At which pressure does the minimum direct gap of Ga3AlN4 (P3m1) reach 2.44 eV, within 0.03 eV? I answer this with PBEsol calculations in Quantum ESPRESSO 7.5. The workflow only runs at a fixed set of settings, so I can choose among 0, 5, 10 and 20 GPa and no other values.

The run at 10 GPa comes first and gives 2.60 eV.

The value is above the target. With a single run I cannot tell which direction lowers it, so I try 5 GPa next and get 2.46 eV. The search is complete after two runs, as the result falls within the tolerance.